Screening crystals of three elements for a set value of minimum direct gap

Among 10 crystals of three elements, one is sought whose minimum direct gap equals 1.8 eV to within 0.2 eV. Candidates are calculated one by one with HSE06 in VASP. The structures used here are those obtained by relaxation with PBE. For all candidates, the mean atomic mass is known in advance. The values are as follows.

| candidate | mean atomic mass (u) |
|---|---|
| ScGaN2 (P3m1) | 35.7 |
| SnPbSe2 (R-3m) | 121.0 |
| HfSiO4 (F-43m) | 45.1 |
| ScGaN2 (Pna2_1) | 35.7 |
| YScO3 (R3c) | 36.4 |
| Rb2Hf2O5 (P4/mmm) | 67.5 |
| SiPbO4 (F-43m) | 49.9 |
| CsCdF3 (cubic perovskite) | 60.5 |
| AgInTe2 (P-4m2) | 119.5 |
| Ta3Al3N8 (R-3m) | 52.6 |

For crystals of three elements, earlier results indicate that the minimum direct gap is mostly smaller where the mean atomic mass is higher. This serves as a guide. The calculation for SnPbSe2, the first candidate, yields 0.4 eV. This is too low, so a crystal with a lower mean atomic mass is next: AgInTe2, with 119.5 u. It gives 0.5 eV. Since the value is too low, the search moves to a lower mean atomic mass. Rb2Hf2O5, with 67.5 u, gives 3.3 eV. The search yields no result. By the rule of the search and the values obtained so far, the required mean atomic mass is between 67.5 u and 119.5 u. The candidates not yet tried all fall outside this range. The closest value, 0.5 eV, belongs to AgInTe2.